The aim is to find the biaxial strain in the (001) plane at which the volume per atom of V3O5 (C2/c) equals 9.85 Å³ to within 0.02 Å³. I use PBEsol calculations carried out with VASP 6.6.1. For this question I was limited to -3, -2, -1 and 0 %.

I begin at 0 %, where I find 9.96 Å³. At this point my result was too high. It is known that stretching a crystal usually gives it more volume, so the next setting I chose was −2 %, and it yielded 9.75 Å³. The last two runs, joined by a straight line, put the target at roughly −1.0 %. At −1 %, the nearest available setting, I find 9.85 Å³. I reach the target at −1 % with 9.85 Å³, after three runs in total.